The aim is to establish, by r2SCAN calculations in VASP 6.6.1, the strain along [0001] under uniaxial stress at which the volume per atom of Ca2PH3O6 (P-62m) equals 10.655 Å³ to within 0.010 Å³. The settings that can be calculated are 0, +1.2, +2.4 and +3.6 %. Values in between cannot be run.

We began at 0 %, which gives 10.416 Å³.

Because stretching a crystal usually gives it more volume, a value that is too low points towards +1.2 %. That setting is run next and yields 10.494 Å³.

A straight line through the last two runs reaches the target at about +3.7 %. The nearest available setting is +3.6 %, which gives 10.651 Å³.

The value falls within tolerance, which concludes the search after three runs.